The target was a bulk modulus of 57.48 GPa, with a tolerance of 2.00 GPa, and the candidates were 12 crystals that contain phosphorus. Each run used PET-OMat-S+D3(BJ) in UPET and covered a single candidate. Each candidate's volume per atom had been calculated earlier. The values were as follows.

```json
[
  {"candidate": "In3AsP2 (Pmm2)", "volume per atom (Å³)": 26.54},
  {"candidate": "In3AsP2 (Imm2)", "volume per atom (Å³)": 26.53},
  {"candidate": "Ga5Sb2AsP2 (P1)", "volume per atom (Å³)": 23.84},
  {"candidate": "AlGaInB3P3N3 (P3)", "volume per atom (Å³)": 12.24},
  {"candidate": "AlGa2In2P5 (C2)", "volume per atom (Å³)": 22.21},
  {"candidate": "Ga12BiSb2As3P6 (P1)", "volume per atom (Å³)": 23.12},
  {"candidate": "In8As5P3 (Pm)", "volume per atom (Å³)": 27.42},
  {"candidate": "SbPN2Cl4 (Cm)", "volume per atom (Å³)": 24.73},
  {"candidate": "Mg2PI (R3m)", "volume per atom (Å³)": 28.94},
  {"candidate": "In3As2P (P6_3mc)", "volume per atom (Å³)": 27.56},
  {"candidate": "Al5As4P (Cm)", "volume per atom (Å³)": 22.23},
  {"candidate": "AlGa2In2AsP4 (Cm)", "volume per atom (Å³)": 22.64}
]
```

Among crystals that contain phosphorus, earlier results showed that the bulk modulus was mostly lower where the volume per atom was larger. The search followed this trend. The first candidate was In3AsP2 (Imm2), whose bulk modulus came out as 60.61 GPa. The last value exceeded the target, so In3AsP2 (Pmm2), with its larger volume per atom of 26.54 Å³, was calculated next, giving 60.71 GPa. Contrary to the rule of thumb, the value for In3AsP2 (Pmm2) lay further from the target, which showed that volume per atom alone did not decide the outcome. We continued. Since the last result was too high, a candidate with a larger volume per atom was taken. For In3As2P (27.56 Å³), 55.54 GPa was obtained. With the value inside the tolerance around the target of 57.48 GPa, this crystal was the answer, found after three runs.